We are looking among 13 crystals of space group Pm for one with an effective electron mass of 0.165 mₑ, to within 0.020 mₑ. Each candidate is calculated separately with PBEsol in VASP. The following table collects the minimum direct gap of the candidates from earlier calculations.

| candidate | minimum direct gap (eV) |
|---|---|
| Mg7HgTe8 | 1.34 |
| Zn3In2Si3N8 | 0.66 |
| Si5SnC6 | 1.09 |
| Al6Sb3As2P | 0.50 |
| Na2AsPH8O10 | 4.33 |
| Cs2Y2S3O | 1.87 |
| YBiH2O4 | 3.12 |
| LaLuAl2O6 | 2.31 |
| MgCd2HgTe4 | 0.61 |
| NaAgH2S2 | 1.58 |
| NaAuH2S2 | 1.07 |
| Ga6SbAsP4 | 0.44 |
| SiGe2SnO8 | 1.71 |

For crystals of space group Pm, earlier results show an effective electron mass that is mostly larger where the minimum direct gap is larger. We let this guide which candidate to try. For Cs2Y2S3O, the first candidate, the effective electron mass is 0.493 mₑ. Above target, so we go to Ga6SbAsP4, whose minimum direct gap is smaller at 0.44 eV. Result: 0.077 mₑ. Fitting a straight line to the last two results gives an estimated minimum direct gap of 0.74 eV. Zn3In2Si3N8, at 0.66 eV, is the best match left. It yields 0.222 mₑ. The result is above the target. We move to a smaller minimum direct gap and pick Al6Sb3As2P (0.50 eV), which gives 0.170 mₑ. That is close enough to 0.165 mₑ, and this crystal is the one we were after.